The search covers 11 films with (001) faces. Work function is calculated successively with PBEsol in GPAW until a value within 0.040 eV of 4.855 eV is found.

Table: mean nearest-neighbour distance per candidate, from earlier calculations.

| candidate | crystal structure | film | mean nearest-neighbour distance (Å) |
|---|---|---|---|
| FeCo(001) | Imma | 7.9 Å | 2.39 |
| Ti2Si3Ge(001) | P2/c | 8.6 Å | 2.51 |
| MoSi(001) | P2_13 | 7.3 Å | 2.50 |
| Mo(001) | bcc | 6.3 Å | 2.59 |
| CoAs2(001) | P2_1/c | 10.6 Å | 2.27 |
| Ge3Sn4(001) | C2/m | 18.4 Å | 2.84 |
| MoGe2(001) | I4/mmm | 16.4 Å | 2.66 |
| Fe7Mo2(001) | – | 13 Å, Mo at the surface | 2.44 |
| Ni3Pd2(001) | Immm | 19.9 Å | 2.46 |
| SrPtSi(001) | P2_13 | 12.9 Å | 2.58 |
| Al2Cu(001) | P2/m | 13.1 Å | 2.60 |

For films with (001) faces, earlier results indicate that the work function is mostly smaller where the mean nearest-neighbour distance is larger. Candidates are selected accordingly.

The first candidate is Ti2Si3Ge(001). Its work function is 3.922 eV. Below target. A candidate with a smaller mean nearest-neighbour distance is taken: CoAs2(001), mean nearest-neighbour distance = 2.27 Å, giving 4.849 eV. This is the crystal being searched for, and the search ends.